The elastic constant C12 of crystals of the CsCl type and the choice of a crystal

Which of 16 crystals of the CsCl type reaches an elastic constant C12 of 70.42 GPa, within 5.00 GPa? Each candidate is calculated in turn with PBE in Quantum ESPRESSO 7.5. Earlier calculations supply the mean nearest-neighbour distance of the candidates, which the table below collects.

```
candidate	mean nearest-neighbour distance (Å)
InPb	3.386
ZnAg	2.753
AlRh	2.600
FeMo	2.607
LiIn	2.944
YCu	3.008
ZnAu	2.755
CaHg	3.288
CoGe	2.536
NaPb	3.349
FeCo	2.464
ZnCu	2.563
RuGe	2.627
InAu	3.029
LiPb	3.097
ScAl	2.925
```

For crystals of the CsCl type, earlier results show that a larger mean nearest-neighbour distance mostly goes with a lower elastic constant C12, and this guides the choice.

First, CoGe is calculated, giving 123.68 GPa. Since the result is too high, ZnAg is taken next, with its larger mean nearest-neighbour distance of 2.753 Å. It gives 93.16 GPa. A straight line through the last two results puts the target at a mean nearest-neighbour distance of about 2.915 Å. Of the crystals left, ScAl comes nearest, at 2.925 Å, and gives 68.83 GPa. This is the crystal in question, and no further candidates need be examined.